Calculations with HSE06 in VASP are used to find the thickness of a film with (11-20) faces at which MgZnHgTe3 (P3m1) attains an electron affinity of 3.1 eV, to within 0.1 eV. Before these calculations, the structures had been relaxed using PBEsol. Runs can be carried out at 4.5, 6.7, 9 and 11.2 Å, and at no other setting.

The first run, at 9 Å, gives 3.6 eV. This value is too high, and a single run does not show which direction to take, so a second run is made at 11.2 Å. It gives 3.7 eV. The direction was wrong. A run on the other side, at 6.7 Å, yields 3.4 eV. The direction was correct but the change too small. A run further on, at 4.5 Å, yields 3.1 eV. This is within the tolerance, and the search ends after four runs.